The task is to find which of 11 crystals that contain tungsten has a maximum zone-centre phonon frequency without LO shift of 461.9 cm⁻¹, to within 6.0 cm⁻¹. We work through the candidates one by one. The calculations use SevenNet-l3i5+D3(BJ) in SevenNet. Earlier calculations give the volume per atom for each candidate. They are listed in the table below.

| candidate | volume per atom (Å³) |
|---|---|
| WSeS (R3m) | 18.170 |
| WS2 (P6_3/mmc) | 17.517 |
| WMoTeSe3 (C2/m) | 20.935 |
| WMoSe2S2 (Pm) | 18.276 |
| WSe2 (P6_3/mmc) | 19.985 |
| WMo2Se3S3 (Cm) | 18.222 |
| Rb3W2Cl9 (P6_3/mmc) | 26.718 |
| WMo3S8 (Pm) | 17.303 |
| W2Mo2SeS7 (P3m1) | 17.714 |
| W3MoTe2Se6 (Pm) | 21.205 |
| WS2 (R3m) | 17.317 |

I used a trend from earlier results for crystals that contain tungsten. In these, a larger volume per atom mostly comes with a lower maximum zone-centre phonon frequency without LO shift.

1. The first candidate is WSe2. Its maximum zone-centre phonon frequency without LO shift comes out as 311.1 cm⁻¹.
2. This is too low. So we pick a crystal with a smaller volume per atom: WMo3S8, with 17.303 Å³. It gives 458.0 cm⁻¹.

This is within the tolerance. So this crystal is the one, found after two runs.